Which of 11 crystals that contain mercury has a volume per atom of 31.69 Å³, within 0.70 Å³? Calculations in MACE with MACE-MPA-0 answer this, one candidate after another.

The mean atomic mass of all candidates is already available. It is listed below.

| candidate | structure | mean atomic mass (u) |
|---|---|---|
| Hg2TeS | R-3m | 140.21 |
| MgHg3SO3 | P3m1 | 88.27 |
| Cu2HgSnSe4 | I-42m | 95.28 |
| Ba2Ga2HgO6 | R-3m | 64.61 |
| HgSiAsN | P3m1 | 79.40 |
| HgSbTe2 | P-6m2 | 144.39 |
| CdHgTeS | R3m | 118.16 |
| Hg2SiGeN4 | P3m1 | 69.74 |
| Hg2AsCl | R3m | 127.89 |
| Cu2HgI4 | I-42m | 119.33 |
| HgZnTe2 | R3m | 130.29 |

Within crystals that contain mercury, crystals with a higher mean atomic mass mostly show a larger volume per atom. This comes from earlier results. It guides which candidate we try. Ba2Ga2HgO6 is the first candidate. It gives a volume per atom of 17.99 Å³. The result is too low. The search moves to a higher mean atomic mass. The next candidate is CdHgTeS, at 118.16 u. It yields 31.88 Å³. This is within the tolerance of the target. This crystal is the one we were looking for.